## Tuning the minimum direct gap of MgTa2O6 (P4_2/mnm) by pressure

The question is at which pressure the minimum direct gap of MgTa2O6 (P4_2/mnm) reaches 3.08 eV, within 0.01 eV. Calculations with PBEsol in VASP answer it. Runs are available only at 0, 4, 8, 12 and 16 GPa.

Run one is at 0 GPa and gives 2.93 eV. The starting setting was the most extreme one available. Its value fell short of the target. Settings on the far side do not exist, so the search moved the other way. With 4 GPa, the value is 3.01 eV. A straight line through the last two runs reaches the target at about 7.5 GPa. The nearest available setting is 8 GPa. It gives 3.08 eV. The search finished after three runs. The last result is within the tolerance.